## Identifying a crystal with a target density among crystals of space group R3m

We sought, among 10 crystals of space group R3m, a crystal with a density of 3.358 g/cm³ to within 0.100 g/cm³. Candidates were calculated one after another with MS2 using VASP. The known values of the mean atomic mass for the candidates are given in the following table.

```
candidate,mean atomic mass (u)
ZnSe,72.18
ZnS,48.72
AlBN2,16.45
TiNbGeC,56.35
AlBP2,24.93
GaInN2,53.14
AlSbP2,52.67
TiNbSiC,45.22
SiGe2Sn,73.01
AlBAs2,46.91
```

The choice of candidates was guided by earlier results for crystals of space group R3m, in which a higher mean atomic mass mostly goes with a higher density.

For SiGe2Sn, the first candidate, the calculation yields 4.884 g/cm³. Since the result is too high, GaInN2, whose mean atomic mass is lower at 53.14 u, was calculated next, giving 6.582 g/cm³. The value for GaInN2 departs further from the target, against the expected trend, so the mean atomic mass evidently does not determine the outcome alone. As the result exceeds the target, we turned to a crystal with a lower mean atomic mass, namely AlBN2 (16.45 u), which yields 3.348 g/cm³. As this value matches the target within the tolerance, the search ends with this crystal, after three runs in total.